We screen 10 crystals that contain bismuth for an elastic constant C11 of 92.66 GPa, with a tolerance of 9.00 GPa. Each calculation uses PET-OMat-S in UPET 0.3.1 and treats a single candidate.

For each candidate, the volume per atom is known from previous calculations. These values are shown below.

```
candidate	structure	volume per atom (Å³)
FeRhBiAs	P3m1	18.711
Mg4PbBi2P2	P4/mmm	28.739
K5Sr2Bi3	I4/mmm	45.385
K2Mg2BiSb	P4mm	33.675
MgCuBi	P4/nmm	21.667
NaBiSeS	R3m	25.995
KNa2Bi	Heusler	31.758
Cr2InBiO6	R3	12.502
LaFe2BiO6	R3	12.700
Mg3Bi	Cu3Au type	24.781
```

Earlier results for crystals that contain bismuth show that a larger volume per atom mostly goes with a lower elastic constant C11. This trend guides the choice of candidates. We compute MgCuBi first and obtain 79.55 GPa. The value lies below the target, so we move to a smaller volume per atom. LaFe2BiO6 has 12.700 Å³ and gives 247.09 GPa. By a linear estimate, the target corresponds to a volume per atom of about 20.965 Å³. FeRhBiAs, at 18.711 Å³, is the nearest remaining choice. It yields 94.16 GPa. This lies within the tolerance, so this crystal is the one looked for.